## Finding the share of N replaced by C that gives HfN (rock salt) the desired mean nearest-neighbour distance

At which share of N replaced by C does the mean nearest-neighbour distance of HfN (rock salt) come to 2.299 Å, within 0.003 Å? The question was answered with PBE calculations carried out in the unnamed plane-wave code. Runs are available at 0, 25, 50, 75 and 100 % and at no other settings, which means the setting in question can only be one of these.

The search begins at 25 %, where the result is 2.287 Å.

This is too low, and since one run alone does not show which way to go, a second run is made at 0 %, giving 2.274 Å.

A straight line through the last two runs reaches the target at about 48 %, so the nearest available setting, 50 %, is taken next and gives 2.298 Å.

Since the value is within the tolerance, the search ends at this run, having used three runs in total.

The table below lists every run described above, in the order in which it was carried out.

```
share replaced (%)  mean nearest-neighbour distance (Å)
25                                                2.287
0                                                 2.274
50                                                2.298
```